A search among crystals that contain tellurium for a given volume per atom

Among 13 crystals that contain tellurium, the target is a volume per atom of 23.9 Å³ to within 0.8 Å³. Calculations use PBEsol in GPAW and treat one candidate at a time. The mean atomic mass of each candidate is already known and listed below.

```
candidate              mean atomic mass (u)
Na2YTe2F (Cmmm)                        68.2
Na2TeO3 (P-3)                          36.9
GaCuTeS (Pmm2)                         73.2
MgTe2 (Pa-3)                           93.2
Na4TeO5 (P-1)                          30.0
Pb2TeS (P4/mmm)                       143.5
GaCuTeS (R3m)                          73.2
KLiTe2 (P6_3/mmc)                      75.3
InSb3Te4Se2 (Cm)                      114.8
Cs4Hg2TeS3 (Pm)                       115.7
GaCuTeSe (I2_12_12_1)                  85.0
MgHg2Te2S (P3m1)                      118.8
CdSn3TeS3 (Pmm2)                       86.5
```

Among crystals that contain tellurium, a higher mean atomic mass has mostly gone with a larger volume per atom in earlier results, and the search uses this as a guide.

First, MgHg2Te2S is calculated. Its volume per atom is 30.8 Å³.

Since the value is above the target, the next candidate has a lower mean atomic mass: GaCuTeSe at 85.0 u, giving 24.2 Å³.

The search therefore ends: this is the crystal sought.